Calculations with CHGNet 0.3.0, run in the chgnet package, were set up to find the biaxial strain in the (100) plane at which the minimum optical phonon frequency of TaW (Cmmm) reached 51.71 cm⁻¹, give or take 1.00 cm⁻¹. Only a fixed set of settings was available for the simulations: -3.6, -2.4, -1.2 and 0 %.

The search began at 0 %, which gave 35.07 cm⁻¹. The first run had used the setting at one end of the range, and its value came out too low. That left only settings on one side, so the next run used −1.2 %, which gave 46.49 cm⁻¹.

Since the last step had not gone far enough, a run at −3.6 % followed. It gave 54.75 cm⁻¹. The last two runs, joined by a straight line, pointed to roughly −2.7 %. At −2.4 %, the closest setting on offer, the result was 52.17 cm⁻¹. That settled it. The result lay within the tolerance, and four runs had been enough.